For WO3 (ReO3 type), the share of W replaced by Mo is varied until the lattice parameter a lies within 0.0009 Å of 3.8507 Å. The lattice parameter a at each setting is calculated with CHGNet 0.3.0 in the chgnet package. Runs are available only at 0, 25, 50, 75 and 100 %.

The search starts at 50 %, where the value is 3.8545 Å. The value exceeds the target. With a single point the direction is unknown, so the next run is at 25 %, giving 3.8597 Å. A straight line through the last two runs reaches the target at about 68 %. The nearest available setting, 75 %, gives 3.8506 Å. The value falls inside the tolerance, and the search ends here.